Which biaxial strain in the (0001) plane gives GaAlN2 (P3m1) a band gap of 2.894 eV? The tolerance is 0.007 eV. Runs with WC in PySCF settle this. Before these calculations, all structures were relaxed with PBEsol. Each run must use one of the settings -3, -1.5, 0, +1.5 and +3 %.

A first calculation at 0 % yields 2.829 eV.

The result is too low. A second point is needed to find the direction. At -1.5 % the value is 2.892 eV. The tolerance is met. The search is complete after two runs.